# Biaxial strain in the (0001) plane and the mean nearest-neighbour distance of NaNO3 (R-3c)

We search for the biaxial strain in the (0001) plane that brings the mean nearest-neighbour distance of NaNO3 (R-3c) to 1.4897 Å within 0.0007 Å, using PBE+D3 in CP2K. The setup permits calculations at -2.4, -1.2, 0, +1.2 and +2.4 % and at no other settings.

We start at 0 % and obtain 1.4963 Å. The current result is too high, and stretching a crystal usually moves its atoms apart. The search therefore tries -2.4 % next and obtains 1.4899 Å. That result meets the tolerance, and the search ends after two runs.